**Exercise: the pressure that gives Cr (bcc) a chosen elastic constant C12**

Exercise: at which pressure does the elastic constant C12 of Cr (bcc) reach 174.1 GPa, within 1.0 GPa? Calculations with PBEsol in VASP 6.6.1 answer this. Runs are possible only at 0, 2, 4, 6 and 8 GPa.

Run 1, at 0 GPa, gives 160.6 GPa. Since the first run sat at the end of the range and came out too low, the search can move in one direction only. Step: 2 GPa, giving 167.3 GPa. A linear estimate gives about 4.0 GPa. The nearest setting that can be run is 4 GPa. It gives 174.1 GPa. The result meets the target 174.1 GPa within the tolerance, so no further run is needed.